Searching crystals that contain titanium for a wanted maximum zone-centre phonon frequency without LO shift

Of 12 crystals that contain titanium, I want the one whose maximum zone-centre phonon frequency without LO shift is 1082.84 cm⁻¹, within 10.00 cm⁻¹. Calculations with PBEsol in VASP 6.6.1 are done for one candidate at a time. For all candidates the mean atomic mass is known in advance:

```
candidate  structure  mean atomic mass (u)
KBaTiNbO6      F-43m                 41.32
Ti2CN         P4/mmm                 30.44
Sr2ZrTiO6       Amm2                 41.03
TiNb2CN2        Amm2                 45.62
Ti2NbWO8        Immm                 41.71
TiO2            Pbcn                 26.62
TiC3O8          Cmmm                 17.66
TiSi5C6         P3m1                 21.70
ZrTiO4         I-4m2                 33.85
ZrTi2C          Cmmm                 49.74
ZrTiPb2O6       Imm2                 64.95
LiTiAg2      Heusler                 67.64
```

Earlier results for crystals that contain titanium show that those with a higher mean atomic mass mostly have a lower maximum zone-centre phonon frequency without LO shift. This guides the choice of the next candidate. The first candidate is TiO2, and its maximum zone-centre phonon frequency without LO shift comes out as 804.25 cm⁻¹. Below target. The next choice is TiC3O8, with a lower mean atomic mass of 17.66 u, giving 1076.44 cm⁻¹. So this is the crystal that fits the target of 1082.84 cm⁻¹. The search ends after two runs.